## Selecting from crystals that contain aluminium by band gap

The task is to find, among 8 crystals that contain aluminium, a crystal whose band gap is 2.91 eV to within 0.10 eV. Candidates are computed one by one with PBEsol in FLEUR. The table below gives the known mean atomic mass of each candidate.

| candidate | structure | mean atomic mass (u) |
|---|---|---|
| Mn3AlC | Pm-3m | 40.8 |
| AlCu | Pmmn | 45.3 |
| KAlO2 | Fd-3m | 24.5 |
| Al2MoO6 | P-31m | 27.3 |
| YAl | CsCl type | 57.9 |
| Al7Co3Ni2Pt2 | P2/m | 62.4 |
| YScAl2N4 | Pmm2 | 30.5 |
| Sc2AlInO6 | R3 | 32.8 |

In earlier results for crystals that contain aluminium, candidates with a higher mean atomic mass have mostly had a smaller band gap, which points the search in a useful direction.

We calculate YAl first and obtain 0.00 eV. The value is below the target, so we turn to a crystal with a lower mean atomic mass. For YScAl2N4, at 30.5 u, the result is 0.71 eV. Too low. The next candidate, KAlO2, has a lower mean atomic mass (24.5 u) and gives 2.92 eV. This is the crystal we were looking for, and the search ends here.